Our question concerns ZnO (zinc blende): which share of O replaced by S yields a Poisson's ratio of 0.3557 within 0.0030? We proceed by running PBE calculations in VASP. Calculations are available only at 0, 25, 50, 75 and 100 %, so the answer has to be one of these settings.

We begin at 100 % and obtain 0.2917. The first run used a setting at the end of the available range, and its result was too low. Only settings on one side therefore remain, and the next to try is 75 %, which gives 0.3130. Fitting a straight line to the last two runs puts the target at about 25 %. We take 25 %, as close as we can get, and find 0.3434. A linear estimate based on the last two results gives about 5 %. The closest setting available is 0 %, and there the result is 0.3576. Since this is within the tolerance of the target value, the search is complete after four runs.